One candidate at a time, the mean nearest-neighbour distance of 9 crystals that contain indium is calculated with LDA in CP2K 2026.2 until one comes to 2.452 Å within 0.040 Å. The mean atomic mass of each candidate is already known and is listed below.

```
candidate	structure	mean atomic mass (u)
Ga4In4BiSb3As4	R3m	100.8
AlGa2In3Sb6	Cm	103.5
Al2InCuO4	P-6m2	37.0
In2S3	R-3m	65.2
InBr	Cmcm	97.4
GaIn2Te3	C2/m	113.7
AlGaIn2As3P	Cm	72.8
In6As5N	P31m	89.8
ScInO3	R32	41.6
```

Earlier results for crystals that contain indium show that those with a higher mean atomic mass mostly have a larger mean nearest-neighbour distance, which guides the choice.

The search starts with Ga4In4BiSb3As4, which gives 2.534 Å. As the value is above the target, InBr is chosen next for its lower mean atomic mass of 97.4 u. It yields 2.962 Å. The rule of thumb fails for InBr, whose result lies further from the target. The mean atomic mass is not the only factor. The search goes on. As the value is above the target, AlGaIn2As3P is chosen next for its lower mean atomic mass of 72.8 u. It yields 2.447 Å. That matches the target of 2.452 Å within the tolerance, so this is the crystal looked for, found after three runs.